The question here is at which biaxial strain in the (001) plane the mean nearest-neighbour distance of Si3Ge3SnC (Pm) reaches 2.2275 Å, within 0.0020 Å. We answer it with calculations using r2SCAN in VASP 6.6.1. Results can be looked up for the settings 0, +1, +2 and +3 %, but not for any intermediate setting.

The search begins with a run at +3 %. The result is 2.2319 Å. Given that the value is too high and that stretching a crystal usually moves its atoms apart, the appropriate next setting is +1 %. It yields 2.2150 Å. Since the results at +1 % and +3 % bracket the target, we try +2 %, which lies between them, and get 2.2235 Å. The closest result is 2.2235 Å, obtained with +2 %. That setting and its neighbour form the pair +2 % and +3 %, whose results bracket 2.2275 Å without either falling within the tolerance. A straight line between them meets the target at approximately +2.5 %.